For TaNO (P2_1/c), the strain along [001] under uniaxial stress giving a minimum direct gap of 1.920 eV (within 0.010 eV) is determined by PBE calculations in SIESTA 5.4.2. Only the settings -3.6, -2.4, -1.2 and 0 % are accessible to the calculations.

A first run at 0 % gives 2.126 eV. With the value of the first run too high at the extreme setting, the search can proceed in one direction only. It continues with -1.2 %, giving 2.075 eV. The last step went the right way but not far enough, so -2.4 % is next. It gives 2.005 eV. By linear estimate from the last two runs, the target lies at about -3.9 %. The run at -3.6 %, the nearest setting available, gives 1.915 eV. This lies within the tolerance, and the search is complete.